Target: a maximum zone-centre phonon frequency without LO shift of 680.6 cm⁻¹, within 7.0 cm⁻¹, among 14 crystals that contain arsenic. Each candidate is calculated separately with LDA in VASP 6.6.1.

The volume per atom of each candidate, known from earlier calculations, is listed below.

```
candidate	structure	volume per atom (Å³)
Al2BiAs	R3m	26.62
CsAsF6	R-3	15.07
Ga3SbAsP	Imm2	23.02
In2AsP	P-4m2	26.09
Ga4AsP3	Amm2	20.23
In2AsP	Pmn2_1	26.09
AlInAs2	P-4m2	24.82
GaInSbAs	R3m	27.82
AlInAsP	R3m	23.59
GaAlAs2	R3m	22.30
MgBe2As2	P-3m1	15.34
In3AsP2	P6_3mc	25.66
AlAs	wurtzite	22.48
Al3Sb2As	I-4m2	26.59
```

The selection uses a trend seen in earlier results for crystals that contain arsenic: a larger volume per atom mostly comes with a lower maximum zone-centre phonon frequency without LO shift.

1. The first candidate is GaAlAs2. Its maximum zone-centre phonon frequency without LO shift comes out as 364.2 cm⁻¹.
2. Below target, so the next choice is CsAsF6, with a smaller volume per atom of 15.07 Å³. It yields 675.9 cm⁻¹.

This crystal satisfies the tolerance for the target value 680.6 cm⁻¹, which ends the search after two runs.